The task was to find the biaxial strain in the (0001) plane at which the density of MgZn3O4 (P3m1) reached 4.91 g/cm³, within 0.01 g/cm³. This was answered with calculations using PBEsol in VASP. Runs could be carried out only at -1.6, -0.8, 0, +0.8 and +1.6 %.

A first run was made at 0 %. It gave 4.98 g/cm³.
So far the value had been too high. It is established that stretching a crystal usually lowers its density, so +1.6 % was chosen for the next run, and it gave 4.91 g/cm³.
This met the requirement, and no further runs were made.